Finding the biaxial strain in the (0001) plane that gives Y3TiO6 (P-62m) a chosen density

The goal here is to find the biaxial strain in the (0001) plane at which Y3TiO6 (P-62m) has a density of 3.915 g/cm³, within 0.005 g/cm³. We answer this with r2SCAN, using VASP. Calculations are available at 0, +0.75, +1.5 and +2.25 % and at no other settings.

The search begins with a run at 0 %, which gives 3.985 g/cm³. At this point the value is too high. It is known that stretching a crystal usually lowers its density, so the search moves to +0.75 %. The result there is 3.947 g/cm³.

A straight line through the last two runs reaches the target at about +1.38 %. The nearest available setting is +1.5 %, which gives 3.912 g/cm³. That is close enough to 3.915 g/cm³, and no further runs are needed.